The target is a density of 14.981 g/cm³ for Pt2Si (I4/mmm), within 0.020 g/cm³. The setting to vary is biaxial strain in the (100) plane. Each run uses r2SCAN in the unnamed plane-wave code. The settings at which a calculation may be performed are restricted to 0, +1.2, +2.4 and +3.6 %.

The search begins at +1.2 %. There the value is 14.839 g/cm³. So far the result was too low. It is known that stretching a crystal usually lowers its density. That pointed to 0 % as the next setting. The run gave 14.986 g/cm³. This result is within the tolerance. In total the search used two runs.